Finding the biaxial strain in the (100) plane at which TiSe2O6 (P2_1/c) reaches a given in-plane stress

The target is an in-plane stress of 0.80 GPa for TiSe2O6 (P2_1/c), within 0.10 GPa, and the setting to find is the biaxial strain in the (100) plane. The runs used PBE in the unnamed plane-wave code. We can only run the calculations at -3, -1.5, +1.5 and +3 %.

I started at −1.5 %, which gives −0.72 GPa. The value so far is too low. Since more stretching needs more tensile stress, the next run was +3 %, which gave 0.87 GPa. The result is within the tolerance. The search is finished after two runs. Between the runs, interpolation gives 0.80 GPa at about +2.80 %.